## Exercise: searching crystals of space group P-4m2 for a wanted maximum zone-centre phonon frequency without LO shift

Which crystal has a maximum zone-centre phonon frequency without LO shift of 379.3 cm⁻¹, within 20.0 cm⁻¹? There are 9 crystals of space group P-4m2 to choose from. We calculate the maximum zone-centre phonon frequency without LO shift for one at a time, with PET-OMat-S in UPET.

We start from the mean atomic mass, which is known for all candidates:

```
candidate    mean atomic mass (u)
ScAlGa2N4                      33
Sc2Fe3Ru3C2                    58
HfWS4                          82
Hf2SiGeS2                      87
Ni2SbBr                        80
Al3AsP2                        36
TiCo8W3                        89
Mg2Co3Ni3C2                    43
Ca2TiMnBi4                    127
```

To choose, we look at earlier results for crystals of space group P-4m2. There, a lower maximum zone-centre phonon frequency without LO shift mostly goes with a higher mean atomic mass.

We start with Mg2Co3Ni3C2. The result is 679.6 cm⁻¹.

The value is above the target. The next candidate should have a higher mean atomic mass. We take TiCo8W3, whose mean atomic mass is 89 u. The result is 389.9 cm⁻¹.

The search ends here, since this crystal is the one we looked for.